Tuning the elastic constant C11 of TiB2 (P6/mmm) by share of Ti replaced by Hf

I need the share of Ti replaced by Hf at which TiB2 (P6/mmm) has an elastic constant C11 of 636.07 GPa, with a tolerance of 2.00 GPa. To find it I ran PBEsol calculations in VASP at several settings. Only the following settings can be run: 0, 25, 75 and 100 %.

My first setting was 100 %, which gives 628.79 GPa. I began at one end of the available settings. The value was too low, so the only settings left to try were on one side, and I continued with 25 %. It gave 657.34 GPa.

A linear estimate from the last two points puts the target near 81 %. I ran the closest setting, 75 %, and got 634.72 GPa. The result is within tolerance of the target, so no further runs are needed. Total: three runs.